Using PBE in VASP, we will search for the pressure at which the band gap of Sr2ZnWO6 (Fm-3m) comes to 2.913 eV, allowing a deviation of 0.006 eV. You cannot pick any value you like here. Runs are possible at 0, 2, 4 and 8 GPa, and at no other settings.

The first calculation, at 0 GPa, gives 2.944 eV.

At this point the search has one direction open: the first run used an end setting and its value was too high. So 4 GPa is next, and it gives 2.881 eV.

From the last two runs, a linear estimate puts the target at roughly 2.0 GPa. We take 2 GPa, the nearest available setting, and obtain 2.912 eV.

Here the search is complete: 2 GPa gives 2.912 eV, which meets the target. In total, three runs were needed.